Selecting from crystals of three elements by bulk modulus

This section searches 14 crystals of three elements for one with a bulk modulus of 46.2 GPa, within 9.0 GPa, calculating one candidate at a time with MACE-MPA-0 in MACE. Known values of mean nearest-neighbour distance, from earlier calculations, are collected in the table below for all candidates.

| candidate | mean nearest-neighbour distance (Å) |
|---|---|
| Zr2InN3 (Immm) | 2.305 |
| Nb3AlCo8 (C2/m) | 2.482 |
| VSb3N5 (Cm) | 1.996 |
| Al5BSb6 (P3m1) | 2.585 |
| Ga4InSb5 (I-4) | 2.704 |
| Y3InO (Pm-3m) | 2.611 |
| SrLaSi4 (P2/c) | 2.619 |
| ZrHf4N5 (I4/m) | 2.243 |
| Al8Cu3Ir (C2) | 2.523 |
| Zn4Ga2O7 (P6_3/mmc) | 1.986 |
| GaSbSe3 (Cc) | 2.482 |
| Li3Ga2Ag3 (P-6m2) | 2.810 |
| ZrHf5N6 (C2/m) | 2.246 |
| Ga7AsP6 (Imm2) | 2.389 |

Since earlier results for crystals of three elements show a lower bulk modulus mostly where the mean nearest-neighbour distance is larger, the candidates are chosen with this in mind. For ZrHf5N6, the first candidate, the result is 274.4 GPa. Since the result is too high, the next candidate has a larger mean nearest-neighbour distance. Li3Ga2Ag3, with 2.810 Å, gives 51.7 GPa. That is close enough to 46.2 GPa, so the search stops after two runs.